Screening films with (10-10) faces for a given surface energy

The goal is a crystal with a surface energy of 2.492 J/m². A deviation of up to 0.100 J/m² is accepted. There are 11 films with (10-10) faces to choose from. We calculate them one by one with PBEsol in VASP 6.6.1. For each candidate, the mean nearest-neighbour distance is known from earlier work. The table collects these results.

| candidate | crystal structure | film | mean nearest-neighbour distance (Å) |
|---|---|---|---|
| LuSc2N3(10-10) | P-3m1 | 11.2 Å | 2.123 |
| InBi(10-10) | NiAs type | 10.8 Å | 3.082 |
| Sc2Al(10-10) | P6_3/mmc | 8.4 Å | 2.835 |
| CoRh(10-10) | NiAs type | 9.0 Å | 2.506 |
| NbN(10-10) | NiAs type | 7.7 Å | 2.137 |
| MgO(10-10) | wurtzite | 17.2 Å | 1.948 |
| RhTe2(10-10) | CdI2 type | 13.5 Å | 2.586 |
| ZrAlNi(10-10) | P-62m | 17.8 Å | 2.538 |
| ZnNiSn2(10-10) | P-3m1 | 10.8 Å | 2.526 |
| MgAg(10-10) | R-3m | 3.5 Å | 2.777 |
| ZrHf2C3(10-10) | P-3m1 | 5.7 Å | 2.127 |

Earlier results for films with (10-10) faces show that those with a larger mean nearest-neighbour distance mostly have a lower surface energy. This guides the choice of candidate. The search begins with RhTe2(10-10), which gives a surface energy of 0.840 J/m². This lies below the target. We therefore try LuSc2N3(10-10), whose mean nearest-neighbour distance is smaller, at 2.123 Å. Its result is 3.399 J/m². This lies above the target. We therefore try ZnNiSn2(10-10), whose mean nearest-neighbour distance is larger, at 2.526 Å. Its result is 0.950 J/m². From the last two results, a linear estimate gives a mean nearest-neighbour distance of about 2.272 Å. Among the remaining crystals, NbN(10-10) is nearest, at 2.137 Å. The calculation gives 2.517 J/m². This crystal meets the target of 2.492 J/m². No more candidates need testing.